# Adjustment of pressure to obtain a given density in BN (P-6m2)

This section determines the pressure at which the density of BN (P-6m2) reaches 2.39 g/cm³, within 0.02 g/cm³. The question is answered by calculations with rVV10 in the unnamed plane-wave code. For this purpose, computations are limited to the values 0, 2, 4 and 8 GPa.

The starting point is 0 GPa, which gives 2.27 g/cm³. It is known that pressure raises the density. As the value at this stage is too low, the search proceeds to 2 GPa, which gives 2.38 g/cm³. This value lies within the tolerance, and the search concludes.